Among 9 films with (101) faces that contain sulfur, one is sought with a work function of 4.76 eV, within 0.03 eV. Since each work function must be calculated with PBEsol in VASP, the candidates are taken one by one.

The table below lists the mean nearest-neighbour distance of every candidate, taken from earlier calculations.

| candidate | crystal structure | film | mean nearest-neighbour distance (Å) |
|---|---|---|---|
| TlNi2SO(101) | – | 7 Å, O at the surface | 2.125 |
| PtS(101) | P4_2/mmc | 6.0 Å | 2.254 |
| NiS(101) | P4_2/mmc | 11.4 Å | 2.127 |
| Pt3TeS2(101) | – | 9 Å, Te at the surface | 2.322 |
| Cu3SO2(101) | – | 8 Å, S at the surface | 1.942 |
| TlNi2SeS(101) | – | 7 Å, Se at the surface | 2.341 |
| YTi2S4I(101) | P4/mmm | 4.1 Å | 2.393 |
| TlNi2S2(101) | I4/mmm | 7.1 Å | 2.292 |
| TlCu2S2(101) | I4/mmm | 3.6 Å | 2.348 |

Since earlier results for films with (101) faces that contain sulfur show that a larger mean nearest-neighbour distance mostly comes with a smaller work function, the candidates are chosen with this in mind. The calculation for TlNi2SeS(101), the first candidate, yields 4.44 eV. This is too low, so a crystal with a smaller mean nearest-neighbour distance is chosen next: PtS(101), with a mean nearest-neighbour distance of 2.254 Å. It gives 5.53 eV. From the last two results, a linear estimate places the target near a mean nearest-neighbour distance of 2.315 Å. Pt3TeS2(101), with 2.322 Å, is the nearest candidate left and gives 4.76 eV. This crystal is therefore the one that was sought, and the search ends here.